The question addressed here is what strain along [001] under uniaxial stress gives Al3Fe5 (Cmmm) a transverse strain of −0.34 %, to within 0.04 %. Each step is a calculation with LDA, carried out in the unnamed plane-wave code. The available settings are limited to -1.5, -0.75, +0.75 and +1.5 %.

The first run, at −0.75 %, gives 0.19 %. The current value is too high, and a crystal that is stretched in one direction usually shrinks across it. The search therefore continued with +0.75 %, which produced −0.18 %. On a straight-line estimate the target falls at about +1.40 %, so the next run is at the nearest setting, +1.5 %. It gives −0.36 %. The result falls within the tolerance, which completes the search.